# Crystals that contain caesium screened for a target band gap

This entry records the search for a crystal, among 9 crystals that contain caesium, with a band gap of 2.804 eV, within 0.100 eV. The band gap is calculated with MS2 in VASP, one candidate at a time. Earlier calculations provide the formation energy for every candidate, as given in the following table.

```
candidate	formation energy (eV/atom)
Cs2SnSe3 (C2/m)	-1.030
Cs2PbSe3 (C2/m)	-0.851
CsLaS2 (R-3m)	-2.026
CsLuC2O6 (C2/c)	-2.183
Cs2PtSi2 (P-3m1)	0.111
Cs2PtGe2 (P-3m1)	-0.018
Cs3KAu4 (Im-3m)	-0.068
CsCdBr3 (cubic perovskite)	-1.381
CsSnIBrCl (Pmmm)	-1.291
```

Earlier results for crystals that contain caesium show that those with a higher formation energy mostly have a smaller band gap. This trend guides the choice of the next candidate.

For the first candidate, Cs2PtGe2, the calculation yields 0.346 eV.

This lies below the target. With its lower formation energy of −1.381 eV/atom, CsCdBr3 is calculated next and gives 1.194 eV.

Too low. The search turns to CsLuC2O6, whose formation energy of −2.183 eV/atom is lower, and finds 4.888 eV.

That is too high, so the next candidate has a higher formation energy: CsLaS2, at −2.026 eV/atom. It gives 2.780 eV.

This crystal therefore meets the target of 2.804 eV within the tolerance and is the one sought.